Using PBEsol in VASP, we calculate the effective hole mass of 14 crystals of four elements one after the other until one of them comes within 0.100 mₑ of 3.857 mₑ.

For each candidate, the minimum direct gap from earlier calculations is listed here.

```
candidate    structure  minimum direct gap (eV)
NaLiTa2S6         Amm2                      1.5
Mg3Zn2SnO6          Cm                      1.6
Ca2ZrPtO6         C2/m                      1.5
ZnCd2Te2Se        P3m1                      0.3
Al3GaInSb5        Imm2                      0.6
ScAl2BiO6           R3                      3.0
RbSO2F          P2_1/m                      4.1
Mg2Zn2Te3S        Pmm2                      1.1
LiSbSO             R3m                      2.0
AlGa2P2N            Cm                      0.4
Al3Ga3As4P2         Cm                      1.1
ZrTiSn2O6          R3m                      2.2
BaSrCu4O4        I-4m2                      1.6
MgZn2SnO4           Cm                      1.3
```

Earlier results suggest a useful rule for crystals of four elements: those with a larger minimum direct gap mostly have a larger effective hole mass. The search followed this rule. Our first candidate, Mg2Zn2Te3S, gives an effective hole mass of 0.477 mₑ. Too low, so we move to a larger minimum direct gap. The candidate RbSO2F has 4.1 eV and gives 3.889 mₑ. That matches the target of 3.857 mₑ, and the search stops after two runs.